Among 11 crystals that contain aluminium, one with a band gap of 1.958 eV, to within 0.080 eV, is sought. Each candidate is calculated in turn with PBE in ABINIT. Before these calculations, all structures had been relaxed with PBEsol.

Known values of the mean atomic mass for all candidates are given below.

```
candidate           mean atomic mass (u)
LaLuAl2O6 (R32)                       46
AlGaInSb3 (P3m1)                      96
ScVAlAs (Pmn2_1)                      49
ScAl2InN4 (Imma)                      34
Al3SbAsP (Cm)                         51
Sc2Al2InN5 (R-3m)                     33
Ca2TaAlO6 (P4/mmm)                    38
Al2GaAsP2 (I-4m2)                     43
Ba3Al2Si2 (Immm)                      75
AlIn3P4 (Cm)                          62
AlIn3As3N (P3m1)                      76
```

Earlier results for crystals that contain aluminium show that those with a higher mean atomic mass mostly have a smaller band gap. This trend guided the choice of candidates.

For Ca2TaAlO6, the first candidate, the band gap comes out as 1.828 eV. Since the value is below the target, ScAl2InN4 is chosen for its lower mean atomic mass of 34 u. Its result is 1.917 eV. The target is met by ScAl2InN4, at 1.917 eV, after two runs.